For SnS2 (CdI2 type), the share of Sn replaced by Pt is sought at which the lattice parameter a equals 3.5784 Å within a tolerance of 0.0060 Å. The calculations use HSE06+D3 in VASP 6.6.1. At settings other than 0, 25, 50, 75 and 100 %, no runs could be done.

The first run, at 75 %, gives 3.5536 Å.

The result falls short of the target, and one run alone does not show which way the setting should change. A second run at 100 % gives 3.5345 Å.

A straight line fitted through the two latest points meets the target near 43 %. The closest setting available, 50 %, yields 3.5767 Å.

This result is close enough to the target of 3.5784 Å, so the search stops here, after three runs in total.

All runs of this section are collected in the following table in chronological order.

```
share replaced (%),a (Å)
75,3.5536
100,3.5345
50,3.5767
```